The task: find the strain along [100] under uniaxial stress at which the volume per atom of MgZnO2 (C2/m) comes to 9.173 Å³, within 0.008 Å³. The runs use rigid-ion Morse in LAMMPS 22 Jul 2025. We may pick from -3.6, -2.4, -1.2 and 0 %. No other setting can be run.

We start at 0 %. The result is 9.288 Å³. We know that stretching a crystal usually gives it more volume. The current value is too high. This points to -2.4 % as the next setting. The result is 9.176 Å³. It meets the tolerance. In total the search took two runs.